Searching crystals that contain potassium for a wanted effective electron mass

The aim is to find, among 8 crystals that contain potassium, one with an effective electron mass of 0.82 mₑ, within 0.02 mₑ. We calculate the effective electron mass for one candidate at a time with PBE in FLEUR. The crystal structures were relaxed with PBEsol before these calculations. The table below lists the band gap of each candidate, as found in earlier calculations.

```
candidate  structure  band gap (eV)
K2BaS2         P-3m1            2.8
K4HgAs2         R-3m            0.8
KAgTe         P4/nmm            0.8
KNaHCl         I-4m2            3.8
KSrIn3P4       P-43m            0.4
KYS2            R-3m            2.3
K4CdAs2         R-3m            0.7
K3Bi           Fm-3m            0.3
```

The choice is guided by earlier results for crystals that contain potassium, where the effective electron mass is mostly larger when the band gap is larger.

The first candidate is KYS2, with an effective electron mass of 0.56 mₑ. Too low. We move to a larger band gap and try KNaHCl (3.8 eV), which gives 0.82 mₑ. This is the crystal the search was after, found after two runs.